**Volume per atom of V3Sn (Pm-3n) as a function of share of Sn replaced by Al**

This entry determines the share of Sn replaced by Al at which V3Sn (Pm-3n) attains a volume per atom of 14.4 Å³, within a tolerance of 0.1 Å³. The calculations use r2SCAN and were run in the unnamed plane-wave code. Calculations can be performed only at the following settings: 0, 25, 50, 75 and 100 %.

The initial run is made at 0 %. It gives 15.0 Å³. The first run used a setting at one end of the available range, and its result was too high. Only settings on one side therefore remain, and the next run uses 25 %, which gives 14.7 Å³.

On a linear estimate from the preceding two runs, the target should be met near 50 %. The next run is at 50 %, the nearest setting available, and gives 14.4 Å³. This result agrees with the target of 14.4 Å³ within the tolerance, and the search ends after three runs.